A search through crystals that contain arsenic for a given minimum direct gap

There are 14 crystals that contain arsenic to choose from. We look for one with a minimum direct gap of 1.068 eV, within 0.070 eV. The minimum direct gap is calculated with r2SCAN in VASP, one candidate at a time. The atomic positions and cells had already been relaxed with PBE. The table below lists the candidates with their known mean atomic mass.

```
candidate,structure,mean atomic mass (u)
GaIn2As2P,P3m1,80.03
Co2PbAs2H2O10,C2/m,37.47
Al4As3P,Pmm2,45.46
Al3GaAsP3,Pmm2,39.81
GaIn4As3P2,Imm2,81.57
AlGa3Sb3As,Amm2,84.54
LaAsS3,P2_1/m,62.00
Al2GaSb2As,P3m1,73.69
Li3AsO4,Pmn2_1,19.97
Al3SbAs2,P3m1,58.76
AlGaIn2As4,Pm,78.25
KZn4AsO3,P-6m2,47.06
Ga5As3P2,R3m,63.53
Ga7As3P4,R3m,59.77
```

The choice is guided by earlier results for crystals that contain arsenic. In those, the mean atomic mass and the minimum direct gap mostly move in opposite directions. A higher mean atomic mass therefore points to a smaller minimum direct gap. We begin with Al2GaSb2As, which gives 0.452 eV. The last result is too low. We therefore try Ga5As3P2, whose mean atomic mass of 63.53 u is lower. This gives 1.046 eV. This crystal meets the tolerance. The search ends after two runs.